The task is to find which of 15 crystals of four elements has a minimum direct gap of 4.0 eV, give or take 0.1 eV. Each candidate is calculated in turn with SCAN, using VASP 6.6.1. Earlier calculations already provide the mean nearest-neighbour distance of each candidate, as listed below.

| candidate | mean nearest-neighbour distance (Å) |
|---|---|
| Mg2Cd2Te3Se (R3m) | 2.719 |
| La2YAlO6 (P3m1) | 2.189 |
| YAl3InN5 (Imm2) | 2.079 |
| NaMgCuTe2 (P-4m2) | 2.817 |
| BaHfAs2O8 (P-3m1) | 1.812 |
| LuTa2AlO8 (P2) | 1.926 |
| LaYAl2O6 (R32) | 1.985 |
| KGaSiO4 (P6_3) | 1.834 |
| Mg4SiSnO8 (F-43m) | 1.865 |
| Al2GaInS6 (P-3m1) | 2.402 |
| YAl6GaN8 (C2/m) | 1.986 |
| YAl3In4N8 (Cm) | 1.994 |
| LaLuAl2O6 (P-3m1) | 1.935 |
| CsSnI2Br (P4/mmm) | 3.260 |
| Ca2HfTiO6 (P4/mmm) | 2.105 |

For crystals of four elements, earlier results suggest a useful rule: where the mean nearest-neighbour distance is larger, the minimum direct gap is mostly smaller. This helps decide which candidate to try.

First in line is Ca2HfTiO6, with a result of 2.4 eV.

The last result lies below the target, which calls for a smaller mean nearest-neighbour distance. The candidate BaHfAs2O8, at 1.812 Å, yields 4.6 eV.

A linear estimate from the two latest results suggests a mean nearest-neighbour distance of roughly 1.892 Å. Among those not yet tried, Mg4SiSnO8 is nearest, with 1.865 Å. Its result is 3.9 eV.

The target of 4.0 eV has now been reached closely enough, and this crystal ends the search after three runs.